# Finding the biaxial strain in the (0001) plane at which VMoSe2S2 (P3m1) reaches a target volume per atom

For VMoSe2S2 (P3m1), the aim is to find the biaxial strain in the (0001) plane at which the volume per atom comes to 18.533 Å³, within 0.030 Å³, using PBE+D3(BJ) calculations in GPAW 26.7.0. Within this work, runs are possible at -0.75, 0, +0.75 and +1.5 % and at no other settings.

Starting at 0 %, the calculation gives 18.089 Å³.
It is known that stretching a crystal usually gives it more volume. With the present value too low, the next run therefore uses +0.75 %, which yields 18.302 Å³.
Drawing a straight line through the last two results puts the target at about +1.56 %, so the next run is at +1.5 %, the nearest setting available. It gives 18.513 Å³.
The search is complete after three runs, since +1.5 % gives 18.513 Å³, which meets the target.

All of the runs described so far are summarised below, in the sequence in which they were performed.

```
strain (%)  volume per atom (Å³)
0                         18.089
0.75                      18.302
1.5                       18.513
```